**Screening of crystals of two elements for a chosen effective hole mass**

Among 12 crystals of two elements, I searched for one whose effective hole mass is 1.212 mₑ to within 0.070 mₑ. Each candidate was calculated separately with vdW-DF-cx in SIESTA. I start from the minimum direct gap of the candidates, which earlier calculations have already determined. The values are listed below.

```
candidate         minimum direct gap (eV)
Ta2O5 (C2/c)                        3.286
Si3N4 (P6_3/m)                      4.310
CaBr2 (Pnnm)                        4.512
BN (wurtzite)                       8.327
PbS (rock salt)                     0.434
Na3P (P6_3/mmc)                     0.469
ZnO (P4_2/mnm)                      0.962
Ba2S3 (I4_1md)                      1.294
AlCl3 (C2/m)                        5.014
Ga3Ru (P4_2/mnm)                    0.709
MgF2 (fluorite)                     6.886
TiO2 (I4_1/amd)                     2.431
```

I guide the choice by a trend seen in earlier results for crystals of two elements: those with a larger minimum direct gap mostly have a larger effective hole mass.

I started with Ga3Ru and obtained 0.281 mₑ. The result is below the target. Next came TiO2, with a larger minimum direct gap of 2.431 eV, which gave 1.415 mₑ. A straight line through the last two results puts the target at a minimum direct gap of about 2.123 eV. Of the remaining candidates, Ba2S3 comes nearest (1.294 eV), and it gave 1.201 mₑ. This is the crystal the search was meant to find, and no further candidates need checking.